A crystal with a maximum atomic spin moment of 7.2 μB, to within 0.2 μB, is to be found among 14 crystals that contain arsenic. Each candidate is calculated in turn with PBE+U in VASP 6.6.1.

Earlier calculations provide the volume per atom of every candidate. The values are shown below.

```
candidate    structure  volume per atom (Å³)
NaCrAs2O7         P2_1                 13.63
Mn2CuAs2O8      P2_1/c                 13.50
Na3Eu3GaAs4     P6_3mc                 27.50
MnNiAs2O6         C2/c                 12.18
NiAs3O9             Cc                 13.91
Gd9Nb4As      P6_3/mmc                 27.83
SrMn2As2O8         R-3                 13.36
Co2NiAs2O8      P2_1/c                 12.22
Co3AsO4F3           R3                 16.48
Eu2Cu3As2P2       Ibam                 19.50
KEuCr4As4       P4/mmm                 21.57
CsMnAsO4          Pnma                 21.07
Gd2Rh12As7         P-3                 16.15
Eu3Pd20As6       Fm-3m                 17.53
```

Among crystals that contain arsenic, a larger volume per atom has mostly been found together with a larger maximum atomic spin moment in earlier results, and the selection was guided accordingly.

For the first candidate, Mn2CuAs2O8, a value of 4.6 μB is found. A crystal with a larger volume per atom is required, as the last value is too low. CsMnAsO4, whose volume per atom is 21.07 Å³, yields 4.6 μB. With the result too low, Gd9Nb4As is taken next, as its volume per atom of 27.83 Å³ is larger. It gives 7.2 μB. The target of 7.2 μB is matched within the tolerance by this crystal, and the search was closed after three runs.